Target: a band gap of 0.90 eV, within 0.04 eV, from a pool of 10 films that contain tin. Each run covers one candidate, using PBEsol in VASP. Earlier calculations give the mean nearest-neighbour distance of each candidate, listed below.

| candidate | crystal structure | film | mean nearest-neighbour distance (Å) |
|---|---|---|---|
| Ca2ZrSnS6(010) | P2_1/c | 14.0 Å | 2.528 |
| Zn5Cd3Sn2O10(11-20) | – | 8 Å, Sn at the surface | 1.986 |
| Ni3Sn2Sb2(001) | C2/m | 15.4 Å | 2.556 |
| SnSb3(0001) | – | 15 Å, Sn at the surface | 2.928 |
| SrSnS3(010) | Pnma | 7.7 Å | 2.515 |
| Si2GeSnC2(11-20) | P3m1 | 3.5 Å | 1.922 |
| Cd3Au3Sn4Sb2(10-10) | – | 12 Å, Sb at the surface | 2.796 |
| HfSnS4(110) | Imma | 7.7 Å | 2.439 |
| HfSnO4(100) | Cmmm | 10.2 Å | 2.018 |
| IrSn4(001) | Ccce | 12.6 Å | 2.668 |

Guiding the search is a trend seen earlier in films that contain tin, whose members with a larger mean nearest-neighbour distance mostly show a smaller band gap. A first run on IrSn4(001) yields 0.00 eV. Too low. Moving to a smaller mean nearest-neighbour distance, we try HfSnO4(100) (2.018 Å) and get 1.12 eV. With the result too high, we turn to HfSnS4(110), which has a larger mean nearest-neighbour distance (2.439 Å). Result: 0.91 eV. With this result, the crystal that was looked for is found after three runs.